Among 11 crystals that contain tellurium, we look for a maximum zone-centre phonon frequency without LO shift of 160.1 cm⁻¹, allowing a tolerance of 7.0 cm⁻¹. The maximum zone-centre phonon frequency without LO shift is computed with PBEsol in VASP 6.6.1, one candidate at a time.

The table below lists the mean nearest-neighbour distance of the candidates, as obtained in earlier calculations.

| candidate | structure | mean nearest-neighbour distance (Å) |
|---|---|---|
| Cd2TeS | P6_3mc | 2.60 |
| Na3SbTe4 | Pm-3m | 3.09 |
| FeTe | rock salt | 2.66 |
| GeSnTe2 | Pm | 2.92 |
| TiWTe8 | P422 | 2.82 |
| ZnCd3Te2Se2 | P3m1 | 2.64 |
| TiPbTeO2 | P4mm | 2.21 |
| In2CuAsTe2 | I-4m2 | 2.60 |
| KNaTe | Pnma | 3.25 |
| Mg3ZnTeSe2S | Amm2 | 2.52 |
| LaTe | rock salt | 3.19 |

In crystals that contain tellurium, as earlier results show, those with a larger mean nearest-neighbour distance mostly have a lower maximum zone-centre phonon frequency without LO shift. The search is directed accordingly. A first calculation for In2CuAsTe2 yields 207.3 cm⁻¹. Since the result is too high, the next candidate should have a larger mean nearest-neighbour distance. We choose FeTe, with 2.66 Å, and obtain 158.2 cm⁻¹. This crystal is therefore the one that was sought, and the search ends after two runs.